The question is at what biaxial strain in the (0001) plane the mean nearest-neighbour distance of Mg2SiGeO6 (R3) equals 1.8818 Å, give or take 0.0020 Å. Each run is a SevenNet-0 calculation in SevenNet. Only a fixed set of settings can be run here: -2, -1, 0, +1 and +2 %.

We start at +1 % and get 1.8772 Å. We are too low at the moment. Since stretching a crystal usually moves its atoms apart, +2 % is the sensible next step. It comes out at 1.8868 Å. Between +1 % and +2 % there are no other settings, and the target of 1.8818 Å lies between their results. Neither result is within the tolerance, so no setting fits. The best we have is +1 %, giving 1.8772 Å. A linear estimate places the target near +1.5 %.